Goal: a strain normal to the plane of -1.24 % (within 0.40 %) for HfTiPb2O6 (P4mm), to be reached by adjusting the biaxial strain in the (001) plane. All runs used PBE in VASP 6.6.1. Settings available for the runs: -2, -1, +1 and +2 %. Nothing in between could be run.

The first run, at -2 %, gave 5.33 %. The value so far was too high. Since a crystal that is stretched in a plane usually gets thinner across it, the next run used -1 %, on the side this pointed to, and gave 2.18 %. From a straight line through the last two points, the target lay at about +0.1 %. At +1 %, the nearest available setting, the result was -1.51 %. The result lay within the tolerance, so the search stopped there.